Here we search for the share of Cl replaced by I that gives KCl (rock salt) a Young's modulus of 25.8 GPa, to within 0.5 GPa. The calculations are done with PBEsol, using Quantum ESPRESSO. Only the following settings are open to us for calculations: 0, 25, 50, 75 and 100 %. Any answer must come from one of these.

Our first calculation is at 100 %, and the result is 16.1 GPa.

A value that is too low at an extreme setting narrows the search a good deal: only the settings on one side are left. Following this, we move on to 50 %. The calculation gives 19.2 GPa.

The value moved toward the target without reaching it. The next run goes further, to 25 %, and gives 21.9 GPa.

We moved in the right direction, but not far enough. So we go on to 0 % and get 26.0 GPa.

This is within the tolerance, so we stop. In total the search needed four runs.